The task is to find a crystal with a bulk modulus of 95.9 GPa, within 5.0 GPa. There are 13 crystals that contain zirconium to choose from. We calculate them one by one with PET-OMat-S in UPET 0.3.1.

Earlier calculations give the formation energy of each candidate. The table below lists them.

```
candidate              formation energy (eV/atom)
ScZrPd4 (F-43m)                            −0.605
ZrFe6Ge4 (R-3m)                            −0.247
ZrInFeAu (P4mm)                            −0.209
ZrGaAu (half-Heusler)                      −0.566
ZrAg5 (F-43m)                               0.069
ZrWSi2Ge2 (C2)                             −0.272
Zr2CN (P4/mmm)                             −1.417
ZrTaAl4Co6 (Pmm2)                          −0.463
Zr3HfN4 (Cmmm)                             −1.820
Zr3VN4 (Cmmm)                              −1.561
ZrHfSi2 (Pmc2_1)                           −0.877
Zr2FeRuSe2 (R3m)                           −0.567
ZrCo6SiGe5 (P-6m2)                         −0.376
```

Earlier results hold a useful hint for crystals that contain zirconium. Those with a higher formation energy tend to have a lower bulk modulus. So the formation energy guides the search.

The search begins with Zr3HfN4, which gives 239.5 GPa. The result is too high. A crystal with a higher formation energy should help. We choose ZrFe6Ge4, at −0.247 eV/atom, and get 133.9 GPa. The value is above the target. Next comes ZrAg5, whose formation energy is higher at 0.069 eV/atom. The result is 95.0 GPa. The result is close enough to 95.9 GPa, and the search stops here.